The task is to find the pressure that brings the longitudinal speed of sound of Ti (hcp) to 6.565 km/s, within 0.020 km/s. Each run is a PBEsol calculation in VASP. Runs are available only at 0, 5, 10 and 15 GPa.

The search starts at 0 GPa, which gives 6.130 km/s.

The search starts at the edge of the range of settings. That first value is already too low. So every remaining candidate lies on one side. Next comes 5 GPa. The result is 6.312 km/s.

A linear estimate from the last two runs points to about 12.0 GPa. The closest setting we can use is 10 GPa. The result there is 6.451 km/s.

By a linear estimate, the target lies at about 14.1 GPa. The nearest setting available is 15 GPa, which yields 6.553 km/s.

That result is close enough to the target of 6.565 km/s. The search stops here.

All runs so far are collected below in the order in which they were carried out.

| pressure (GPa) | longitudinal speed of sound (km/s) |
|---|---|
| 0 | 6.130 |
| 5 | 6.312 |
| 10 | 6.451 |
| 15 | 6.553 |